The pressure at which the lattice parameter a of Mg2FeH6 (Fm-3m) equals 5.939 Å within 0.020 Å is sought. Calculations are carried out with LDA in ABINIT. Only the settings 0, 5, 10 and 20 GPa are available for runs.

The initial setting is 0 GPa, for which the calculation gives 6.282 Å. The next setting is 5 GPa, since the value so far is too high and pressure usually shortens the lattice parameters. The run with 5 GPa returns 6.175 Å. A linear estimate places the target at about 16.0 GPa. Since 20 GPa is the nearest setting available, the next run is made there, with a result of 5.946 Å. This result is accepted as within the tolerance, and the search is concluded.